Screening crystals of space group R-3m that contain nitrogen for a given formation energy

My goal was to find, among 11 crystals of space group R-3m that contain nitrogen, one whose formation energy comes to -1.90 eV/atom within 0.07 eV/atom. I ran SevenNet-l3i5+D3(BJ) calculations in SevenNet for one candidate at a time. Here is the mean nearest-neighbour distance for each candidate, taken from earlier calculations:

| candidate | mean nearest-neighbour distance (Å) |
|---|---|
| Sc4InN5 | 2.251 |
| HfGe5N8 | 1.945 |
| LiN3 | 1.444 |
| Sc4GaN5 | 2.208 |
| ZrSi5N8 | 1.837 |
| Si5GeN8 | 1.815 |
| Sr2NF | 2.611 |
| RbN3 | 1.639 |
| SiGe5N8 | 1.915 |
| NaN3 | 1.513 |
| Si5PbN8 | 1.850 |

From what we already know about crystals of space group R-3m that contain nitrogen, a lower formation energy usually comes with a larger mean nearest-neighbour distance. That guided the next pick. The first crystal I calculated was HfGe5N8, which gave -0.33 eV/atom. That was too high. I tried Sr2NF next, with a mean nearest-neighbour distance of 2.611 Å, which is larger, and found -2.02 eV/atom. As the last result was too low, the search moved to a smaller mean nearest-neighbour distance and took Sc4InN5 (2.251 Å), giving -1.66 eV/atom. I've now made three runs in total and found no crystal that fits. Given the rule I followed in choosing candidates, the results point to a mean nearest-neighbour distance somewhere from 2.251 Å to 2.611 Å, yet no remaining candidate sits in that interval. Sr2NF came nearest, with -2.02 eV/atom.